### Finding the pressure that gives TaSbO5 (I4mm) a chosen density

In this search, the setting that changes is the pressure, and the goal is a density of 5.130 g/cm³ for TaSbO5 (I4mm), within 0.020 g/cm³. All runs use PET-MAD-S 1.6 in UPET. The calculations can only be carried out at a fixed set of settings, namely 0, 2, 4 and 8 GPa.

The first run, at 0 GPa, gives 4.962 g/cm³. The value so far is too low. Since pressure raises the density, the next setting to try is 2 GPa, on the side this points to. It gives 5.042 g/cm³.

If the result changed in a straight line, the target would lie at about 4.2 GPa. The run at 4 GPa, the nearest available setting, gives 5.123 g/cm³. The target of 5.130 g/cm³ has now been reached closely enough, and the search finishes after three runs.